**Finding the biaxial strain in the (10-10) plane that gives LiNbO2 (P6_3/mmc) a target strain normal to the plane**

At what biaxial strain in the (10-10) plane does LiNbO2 (P6_3/mmc) reach a strain normal to the plane of -0.35 %, to within 0.07 %? To find out, we run SOGGA calculations in VASP 6.6.1 at several settings. Calculations are possible at -2, -1, +1 and +2 %, and at no other settings.

We start at +2 % and get -0.70 %. We know that a crystal that is stretched in a plane usually gets thinner across it. With the current value too low, the workflow steps to +1 % and obtains -0.36 %. This meets the target within the tolerance. The search took two runs in total.